# Finding a crystal with the wanted density among crystals of three elements

Among 9 crystals of three elements, I wanted one with a density of 2.977 g/cm³, to within 0.100 g/cm³. The density was calculated with vdW-DF2 in VASP 6.6.1 for one candidate at a time.

The table below lists the mean atomic mass of each candidate, which was already known.

```
candidate  structure  mean atomic mass (u)
BaW2O6         P-31m                  66.8
MgBe2P2        P-3m1                  20.9
MnCoF6           R-3                  28.5
BaSiF6          R-3m                  34.9
BaGeF6          R-3m                  40.5
CSO              R3m                  20.0
SiC2N4         Pn-3m                  15.4
TiSiC2         P-4m2                  25.0
BaSnF6          R-3m                  46.3
```

The choice follows a trend seen earlier among crystals of three elements, where a higher mean atomic mass mostly goes with a higher density.

1. The search starts at BaSnF6, whose density is 4.769 g/cm³.
2. To bring the value down I chose MnCoF6, with a lower mean atomic mass (28.5 u). It gives 3.806 g/cm³.
3. Since the result is above the target, I picked MgBe2P2, with a lower mean atomic mass of 20.9 u. Its result is 2.335 g/cm³.
4. A straight line through the last two results puts the target at a mean atomic mass of about 24.2 u. The nearest candidate left is TiSiC2 (25.0 u), and it gives 3.356 g/cm³.

After four runs, the search ends without a match. Going by the results so far and the rule I used to pick candidates, the crystal I am after should have a mean atomic mass between 20.9 u and 25.0 u, but none of the untried candidates falls in that range. The closest I got was TiSiC2, at 3.356 g/cm³.